## Locating a prescribed elastic constant C13 within crystals of space group I4/mmm

The aim is to find, among 15 crystals of space group I4/mmm, one with an elastic constant C13 of 32.4 GPa, within 5.0 GPa. Candidates are calculated one after the other with PBE in VASP. Earlier calculations give the volume per atom of each candidate:

```
candidate,volume per atom (Å³)
TiNb2N3,10.42
Sr4As2O,28.03
Pb5Te4S,33.87
NiCuSn,15.17
Al3Mo,15.18
WAs2,18.96
Sc2BN3,10.84
BaZn2B2,17.36
Ni2Pd,12.48
TiAl3,15.93
ZrAl3,17.47
Ga,18.89
HfAl3,17.19
TiH2,7.19
K5Ca2P3,31.89
```

Previous results on crystals of space group I4/mmm indicate that the elastic constant C13 is mostly lower when the volume per atom is larger. This trend directs the search.

The calculation for TiH2 comes first and yields 118.2 GPa. The value is too high. The candidate WAs2 has a larger volume per atom, 18.96 Å³, and its result is 35.4 GPa. The crystal meets the criterion, so no further candidate is needed. Total: two runs.